For Si3SnO8 (P2/m), the biaxial strain in the (001) plane is varied until the minimum direct gap comes to 3.060 eV, within 0.020 eV. The calculations use PBEsol in VASP. The available settings are -1.6, -0.8, 0, +0.8 and +1.6 %, and runs at any other setting are not possible.

A first calculation at 0 % yields 2.982 eV.

This is under the target. A second point is needed to see which way to move, so the next run is at -0.8 %: 3.066 eV. That meets the target of 3.060 eV. Search complete.